Finding the pressure that gives YB6 (Pm-3m) a chosen density

We want the density of YB6 (Pm-3m) to come to 3.924 g/cm³, within 0.010 g/cm³, and ask which pressure achieves this. The answer comes from AM05 calculations in VASP 6.6.1. Only the settings 0, 2.5, 5, 7.5 and 10 GPa are open to calculation, and no values in between can be tried.

Starting at 0 GPa, we find 3.767 g/cm³. So far the value is too low. Physics gives a clear hint here: pressure raises the density. Following that hint, we move to 2.5 GPa and obtain 3.820 g/cm³.

A linear estimate from the last two runs puts the target near 7.4 GPa. The nearest setting we can use is 7.5 GPa, and it gives 3.919 g/cm³. That is close enough to the target of 3.924 g/cm³, so we stop.